Searching crystals of space group R-3m for a given effective electron mass

The task is to find, among 14 crystals of space group R-3m, a crystal whose effective electron mass is 0.38 mₑ to within 0.03 mₑ. I run r2SCAN calculations in VASP for one candidate after another. Before these calculations, I relaxed the crystal structures with PBE.

For each candidate, the minimum direct gap is known from earlier calculations and is given here.

```
candidate   minimum direct gap (eV)
NaLiAs2F12                     5.65
ZrSi5N8                        2.11
Li4AgI5                        3.39
Sr2SeO                         2.82
Sc4AlN5                        1.75
ZrHfO4                         4.09
SiGe5N8                        2.55
BaMgC2O6                       4.78
Li4AgF5                        2.84
Zr3Hf2O10                      4.16
HfSiO4                         5.32
Hf5SiN8                        1.73
Sr2SO                          3.32
CsNaF2                         6.24
```

For crystals of space group R-3m, earlier results suggest that the effective electron mass is mostly larger where the minimum direct gap is larger. I let this guide the search.

The first candidate is ZrHfO4. Its effective electron mass comes out as 0.97 mₑ.

Too high, so the next candidate should have a smaller minimum direct gap. I pick ZrSi5N8, with 2.11 eV, which gives 0.50 mₑ.

Since the value is too high, I choose a crystal with a smaller minimum direct gap, namely Hf5SiN8 at 1.73 eV. Its result is 0.37 mₑ.

That matches the target of 0.38 mₑ, and I stop after three runs.